## Search among crystals of four elements for a chosen mean nearest-neighbour distance

This entry searches 9 crystals of four elements for a mean nearest-neighbour distance of 2.6596 Å, within 0.0300 Å. Each candidate is calculated in turn with PET-OMAD-S in UPET 0.3.1.

The mean atomic mass is available for all candidates before the search. The list follows.

\begin{tabular}{lrr}
\hline
candidate & structure & mean atomic mass (u) \\
\hline
NbAlWN3 & P-62m & 58 \\
La3Ta2N3O4 & I-4m2 & 74 \\
Zn3Cd2Te3Se2 & R3m & 96 \\
Al2Ga2As3P & Amm2 & 56 \\
InB7As3P5 & Cm & 36 \\
SiGe3Sn2N8 & Cm & 43 \\
LiCuAu2Se2 & P-6m2 & 104 \\
GaIn3As2P2 & Cm & 78 \\
Ga2InSbP2 & P3m1 & 73 \\
\hline
\end{tabular}

Earlier results for crystals of four elements show that a higher mean atomic mass mostly goes with a larger mean nearest-neighbour distance. This guides the choice of candidates. The first candidate is GaIn3As2P2. Its mean nearest-neighbour distance comes out at 2.4781 Å. Below the target. The search turns to Zn3Cd2Te3Se2, whose mean atomic mass is 96 u, a higher value. Its result is 2.6115 Å. A linear estimate from the last two results gives a mean atomic mass of about 102 u. The closest remaining candidate is LiCuAu2Se2, at 104 u. The result is 2.6638 Å. This crystal is the match. The search took three runs.